# Finding the biaxial strain in the (0001) plane that gives SiGe3O8 (R-3) the wanted minimum direct gap

Using GPAW with PBEsol, I searched for the biaxial strain in the (0001) plane at which the minimum direct gap of SiGe3O8 (R-3) comes to 1.4 eV, within 0.1 eV. Calculations were possible at -1.2, 0, +1.2 and +2.4 %, and at no other settings.

The first calculation, at −1.2 %, gives 1.8 eV. First run: an extreme setting, and the value is too high. There is nothing further out in that direction, so the search moves the other way. 0 % gives 1.6 eV.

The last two runs, joined by a straight line, hit the target at roughly +1.2 %. +1.2 % is the nearest setting I can use, and it gives 1.4 eV. Close enough to the target of 1.4 eV. Done after three runs.